The question is which biaxial strain in the (001) plane brings the minimum direct gap of SiO2 (C2) to 5.606 eV, within 0.009 eV. It is answered with PBEsol in VASP. The data set covers -1.5, 0, +1.5 and +3 % and no other settings.

We start at 0 %. This gives 5.663 eV. This is above the target, and the direction is not yet known. The next run is at -1.5 % and gives 5.689 eV. A straight line through the last two runs reaches the target at about +3.3 %. The nearest available setting is +3 %. It gives 5.517 eV. The target lies between the results at 0 % and +3 %. So the next run is at +1.5 %, between them. It gives 5.609 eV. This is close enough to 5.606 eV. The search is complete. The runs can be interpolated. This puts exactly 5.606 eV at about +1.55 %.